The aim here is to find the biaxial strain in the (110) plane at which the volume per atom of GeSn (I-4m2) comes to 23.95 Å³, within 0.03 Å³. Each step is a PBE calculation run in GPAW 26.7.0. Since calculations could be done at -1, -0.5, 0, +0.5 and +1 % only, the question must be answered among these values.

At −1 %, the starting point, the result is 23.30 Å³. With the value too low, the relevant fact is that stretching a crystal usually gives it more volume. Accordingly the next run uses −0.5 %, giving 23.47 Å³.

A straight line through the last two runs reaches the target at about +0.91 %. The nearest available setting is +1 %, which gives 23.96 Å³. The result is therefore acceptable and no further runs are needed.

For reference, the table below gathers all the runs, in the order in which they were made.

| strain (%) | volume per atom (Å³) |
|---|---|
| −1 | 23.30 |
| −0.5 | 23.47 |
| 1 | 23.96 |